Candidates from a set of 11 crystals of space group Fmm2 that contain carbon are calculated in turn, with MACE-MPA-0 in MACE 0.3.16, until one has a Young's modulus within 10.00 GPa of 131.82 GPa.

Earlier calculations provide the following volume per atom for the candidates.

\begin{tabular}{lr}
\hline
candidate & volume per atom (Å³) \\
\hline
TaNb7C8 & 11.8 \\
Ta2V2C3N & 10.4 \\
Ta2V2CN3 & 10.1 \\
Nb4C3N & 11.6 \\
Si2GeSn2C3 & 15.7 \\
Ta2W2CN3 & 10.4 \\
Nb4CN3 & 11.1 \\
Si2Ge3Sn2C & 21.4 \\
Si2GePb2C3 & 16.6 \\
Ti2W2C3N & 10.3 \\
Si2Ge3Pb2C & 22.7 \\
\hline
\end{tabular}

Among crystals of space group Fmm2 that contain carbon, a larger volume per atom has mostly gone with a lower Young's modulus in earlier results. The choice of candidates follows this.

The first candidate is Si2Ge3Pb2C. Its Young's modulus comes out as 35.81 GPa.

This is too low, so a crystal with a smaller volume per atom is next: Si2Ge3Sn2C, with 21.4 Å³. It gives 57.18 GPa.

By a linear estimate from the last two results, the target corresponds to a volume per atom near 16.9 Å³. Si2GePb2C3, with 16.6 Å³, is the closest remaining candidate and gives 94.23 GPa.

A straight line through the two most recent points reaches the target at a volume per atom of roughly 11.7 Å³. The nearest candidate left is Nb4C3N, at 11.6 Å³, and its result is 233.26 GPa.

Joining the last two results by a straight line gives a volume per atom of about 15.2 Å³ for the target. Si2GeSn2C3, whose volume per atom is 15.7 Å³, is the nearest remaining choice and gives 126.74 GPa.

The search is complete. This crystal is the one that was looked for.